At which pressure does the minimum direct gap of Mg2SiO4 (spinel) reach 7.245 eV, within 0.020 eV? Calculations with HSE06@PBE in GPAW answer this. The crystal structures had been relaxed with PBEsol before these calculations. Runs could be performed at 0, 2.5, 5 and 7.5 GPa and at no other settings.

The first run, at 0 GPa, gives 6.956 eV. With the first run placed at the extreme end of the range and its result too low, the search could only move in one direction. 5 GPa was therefore tried next, giving 7.247 eV. That result is within the tolerance, and no further runs were needed. By interpolation, the value would be exactly 7.245 eV at about 4.97 GPa.